**Dependence of the maximum zone-centre vibration frequency of ZnTe (zinc blende) on share of Zn replaced by Be**

For ZnTe (zinc blende), the share of Zn replaced by Be yielding a maximum zone-centre vibration frequency of 469.12 cm⁻¹ to within 10.00 cm⁻¹ is sought. r2SCAN calculations with the unnamed code are used for this purpose. The search was confined to the discrete settings 0, 25, 50, 75 and 100 %.

An initial run at 25 % yields 410.02 cm⁻¹. Being too low, this value is followed by a second run at 0 %, which is needed to determine the direction of change and gives 180.13 cm⁻¹.

Since the previous step increased the deviation, a run on the opposite side, at 50 %, is performed and gives 462.45 cm⁻¹. The target of 469.12 cm⁻¹ is thus met within the tolerance, and no further runs were required.